## Reaching a target bulk modulus in ScInN2 (R-3m) by adjusting the biaxial strain in the (10-10) plane

This section asks what biaxial strain in the (10-10) plane brings the bulk modulus of ScInN2 (R-3m) to 179.43 GPa. A tolerance of 3.00 GPa applies, and the calculations use PBEsol in Quantum ESPRESSO 7.5. No settings other than -2.4, -1.2, 0, +1.2 and +2.4 % can be run.

Starting at -2.4 %, the calculation returns 224.82 GPa.
The first run used an extreme setting, and its value was too high. Only settings on one side therefore remain. The next run uses 0 %. It gives 195.60 GPa.
A linear estimate from the last two results points to about +1.3 %. The closest setting that can be used is +1.2 %. It yields 181.21 GPa.
This meets the target of 179.43 GPa within the tolerance. Three runs were needed in total.